The question was what pressure brings the density of NaOH (P2_1) to 2.23 g/cm³, give or take 0.03 g/cm³. I searched for the answer with PBEsol in the unnamed plane-wave code. Any run I do has to be at one of -2, -1, 0, 0.3, 0.7, 1.5, 3, 5, 7.5 and 10 GPa, as no other settings are possible.

My first run, at 0.3 GPa, gave 2.31 g/cm³. The value so far was too high. Since pressure raises the density, I knew which side to go to, and the next run at 0 GPa gave 2.29 g/cm³. Following a straight line through the last two results, I expected the target near -0.90 GPa. So I tried -1 GPa, the nearest setting, and got 2.22 g/cm³. Close enough to the target, so I stopped here.